Which of 8 single layers has a band gap of 0.57 eV, within 0.04 eV? The band gap is calculated for one candidate at a time, with LAK in VASP. Earlier calculations give the mean nearest-neighbour distance of each candidate. The table below lists them.

```
candidate    mean nearest-neighbour distance (Å)
ScSbTe2S                                    2.85
HfS2                                        2.56
CoBr2                                       2.63
AlInO3                                      1.98
GeBi2Te4                                    3.07
SbAsTe2Se                                   2.93
SnSe2                                       2.74
GeBiSbTe3Se                                 3.02
```

In single layers, the mean nearest-neighbour distance and the band gap mostly move in opposite directions, as earlier results show. Those with a larger mean nearest-neighbour distance thus tend to have a smaller band gap. This guided the search. The search starts with SnSe2. The result is 1.41 eV. The value is too high. The search moves to a larger mean nearest-neighbour distance. GeBi2Te4, with 3.07 Å, gives 0.59 eV. This crystal is the one sought. The search needed two runs in total.